## Finding the pressure that gives NaCNO (R3m) a target lattice parameter a

At what pressure does the lattice parameter a of NaCNO (R3m) come to 3.33 Å, within 0.02 Å? To find out, we ran PET-MAD-S 1.6 calculations in UPET at several settings. The settings open to us are 0, 2.5, 5 and 7.5 GPa, and no runs are possible in between.

The search begins at 0 GPa, where the value is 3.58 Å. Our current value is too high. Physics points the way here: pressure usually shortens the lattice parameters. Following that, we moved to 2.5 GPa and obtained 3.44 Å. A linear estimate based on the last two runs suggests about 4.5 GPa, so the next run is at 5 GPa, which comes out at 3.34 Å. This lies within the tolerance of the target, so the search ends here, after three runs.